At which strain along [110] under uniaxial stress does the transverse strain of LaNi2P2 (I4/mmm) reach 0.34 %, give or take 0.07 %? Calculations with PBE in VASP 6.6.1 can answer that. The possible settings are -2, -1, +1 and +2 %. Runs at other values are not an option.

A first calculation at -2 % yields 0.72 %. Physics gives a clear hint here, since a crystal that is stretched in one direction usually shrinks across it. As the value so far is too high, the next step is -1 %, which yields 0.34 %. That is close enough, and the search ends.